Calculations with EAM in LAMMPS 22 Jul 2025 serve to find the biaxial strain in the (001) plane that brings the volume per atom of WMo3 (P2/m) to 15.883 Å³, to within 0.020 Å³. Calculations are available only at -0.75, 0, +0.75 and +1.5 %, so the answer must be chosen from these settings.

In the first run, at 0 %, the value obtained is 15.751 Å³. The value so far is too low. Since stretching a crystal usually gives it more volume, the next run uses +1.5 %, which gives 16.022 Å³.

From a linear estimate based on the last two runs, the target should lie near +0.73 %. The run at +0.75 %, the nearest available setting, gives 15.885 Å³. The result is within the tolerance, which ends the search after three runs.